# Determination of the shear strain between [110] and [001] that gives SnO2 (Fd-3m) a prescribed minimum direct gap

The aim is to establish the shear strain between [110] and [001] for which the minimum direct gap of SnO2 (Fd-3m) lies within 0.01 eV of 1.79 eV. To this end, runs at several settings were made with PBEsol in SIESTA. Calculations can be performed only at the following settings: 0, +1.5, +3 and +4.5 %.

The search begins at 0 %, where the value obtained is 1.94 eV. The search began at a setting at the edge of the range, where the value proved too high. This leaves settings on a single side, of which +1.5 % comes next. Its result is 1.90 eV. A linear estimate from the last two results places the target near +5.6 %. The run is therefore made at +4.5 %, the closest setting available, and yields 1.79 eV. The result is thus close enough to the target, and the search is complete after three runs.

A complete list of the runs, arranged in the order in which they were made, is given below.

\begin{tabular}{lr}
\hline
strain (\%) & minimum direct gap (eV) \\
\hline
0 & 1.94 \\
1.5 & 1.90 \\
4.5 & 1.79 \\
\hline
\end{tabular}